### Matching a chosen Fermi velocity within crystals of space group I4_1/amd

This search goes through 12 crystals of space group I4_1/amd one at a time, calculating the Fermi velocity with r2SCAN in the unnamed plane-wave code, until one reaches 13.5 ×10⁵ m/s within 0.4 ×10⁵ m/s.

The mean atomic mass is available for all the candidates, as follows.

```
candidate  mean atomic mass (u)
Sn                        118.7
PtRh                      149.0
Al                         27.0
AlPt                      111.0
CuPt                      129.3
AlAg                       67.4
AgPt                      151.5
TiAg                       77.9
LiAg                       57.4
Si                         28.1
TiAl                       37.4
NbAl                       59.9
```

Among crystals of space group I4_1/amd, a higher mean atomic mass has mostly gone with a lower Fermi velocity in earlier results. The search uses this as a guide. A first run on CuPt returns a Fermi velocity of 3.0 ×10⁵ m/s. Below target, hence a candidate with a lower mean atomic mass: Al, with 27.0 u, giving 14.6 ×10⁵ m/s. A straight line through the last two results puts the target at a mean atomic mass of about 36.7 u. Of those left, TiAl (37.4 u) is nearest, and it gives 3.4 ×10⁵ m/s. On a straight line through the last two results, the target would lie at a mean atomic mass of roughly 28.0 u. Among the remaining candidates Si comes closest, with 28.1 u. It gives 13.3 ×10⁵ m/s. That is the one. Four runs in all.